### Adjusting pressure in NaZnHCl2 (Pmmm) until the lattice parameter c matches the target

Goal: a lattice parameter c of 6.77 Å for NaZnHCl2 (Pmmm), within 0.03 Å, by tuning the pressure. Calculations: PBE in GPAW. The settings open to me are 0, 5, 10, 15 and 20 GPa, and nothing else.

The first run, at 20 GPa, gives 6.56 Å.

The current value is too low, and pressure usually shortens the lattice parameters. That points me to 10 GPa, which came out at 6.75 Å.

This is within tolerance, so the search ends after two runs.